A search of crystals of space group I-4m2 for a specified minimum direct gap

The task was to identify which of 15 crystals of space group I-4m2 has a minimum direct gap of 1.09 eV within 0.10 eV. The minimum direct gap was computed successively for individual candidates with r2SCAN in VASP.

Values of the mean nearest-neighbour distance from earlier calculations are collected for all candidates in the following table.

```
candidate   mean nearest-neighbour distance (Å)
AlIn2SbP2                                2.5348
Sc3Ti2N3O4                               1.9835
Al2BN3                                   1.7651
Ga3SbAs2                                 2.5032
NbAlSiGeO8                               1.7290
ScTaO4                                   1.9939
Ga4InN5                                  1.9782
Al2In2BN5                                1.9122
Sc2AlInN4                                2.1360
ZnCd2Te2Se                               2.6704
HfTiO4                                   1.9832
Al2BAsP2                                 2.2362
Be2Cd3Se4S                               2.4397
KScF4                                    2.0501
Sc3Si2N3O4                               1.9143
```

Earlier results establish a tendency within crystals of space group I-4m2: those with a larger mean nearest-neighbour distance mostly have a smaller minimum direct gap. The candidates were chosen with this in mind.

For Al2In2BN5, the first candidate, the calculation yields 1.42 eV. As the result exceeds the target, we turned to a crystal with a larger mean nearest-neighbour distance, namely Ga4InN5 (1.9782 Å), which yields 1.35 eV. Linear estimation from the two most recent results points to a mean nearest-neighbour distance of about 2.2233 Å. Among the remaining crystals, Al2BAsP2, with 2.2362 Å, is closest and gave 1.13 eV. This crystal thus satisfies the target of 1.09 eV within the tolerance and is the one sought.